# Selecting one of the films with (001) faces by its surface energy

Target: a surface energy of 3.4 J/m², within 0.1 J/m², among 15 films with (001) faces. Method: PET-OMAD-S in UPET 0.3.1, one candidate per run.

The following values of mean nearest-neighbour distance come from earlier calculations on the candidates.

| candidate | crystal structure | film | mean nearest-neighbour distance (Å) |
|---|---|---|---|
| HfMo2Si6(001) | C222 | 6.5 Å | 2.5365 |
| NbPt2(001) | Immm | 8.5 Å | 2.7392 |
| SrSi(001) | Cmcm | 4.1 Å | 2.7306 |
| InN(001) | rock salt | 7.0 Å | 2.3006 |
| NbPdSi(001) | Pnma | 11.1 Å | 2.4923 |
| Sn4S5(001) | I4/m | 8.3 Å | 2.6549 |
| PtSn4(001) | Ccce | 9.6 Å | 2.6756 |
| SnTe2(001) | Pa-3 | 11.2 Å | 2.8701 |
| Al12W(001) | Im-3 | 7.5 Å | 2.6768 |
| NiSi(001) | P2_13 | 6.8 Å | 2.3060 |
| ZrSi2(001) | Cmcm | 5.5 Å | 2.5206 |
| Na4SnS4(001) | P-42_1c | 7.0 Å | 2.5749 |
| YB12(001) | Fm-3m | 3.7 Å | 1.7448 |
| Mg2ZnO3(001) | C2/m | 5.7 Å | 1.9805 |
| NaIn(001) | Fd-3m | 9.3 Å | 3.1867 |

The choice of candidates is guided by a trend seen in earlier results for films with (001) faces: where the mean nearest-neighbour distance is larger, the surface energy is mostly lower.

The first run is for Al12W(001) and gives 1.3 J/m². The result lies below the target, which points to a smaller mean nearest-neighbour distance. The next candidate is Mg2ZnO3(001), with 1.9805 Å, and it gives 1.4 J/m². The value is too low. We move to a smaller mean nearest-neighbour distance and take YB12(001) (1.7448 Å), which gives 3.4 J/m². This value satisfies the tolerance, and the search among the crystals stops with this one.